## Finding the right pressure for a chosen density in La2ScRuO6 (P4/mmm)

At which pressure does the density of La2ScRuO6 (P4/mmm) reach 6.996 g/cm³, within 0.010 g/cm³? Calculations with PBEsol in VASP 6.6.1 can answer this. Runs were possible at a fixed set of settings only. These were 0, 1.5, 3 and 6 GPa.

A first calculation at 0 GPa gives 6.889 g/cm³. It is known that pressure raises the density. With the value too low, the search turns to 3 GPa. The result there is 6.995 g/cm³. That is within the tolerance, and the search ends.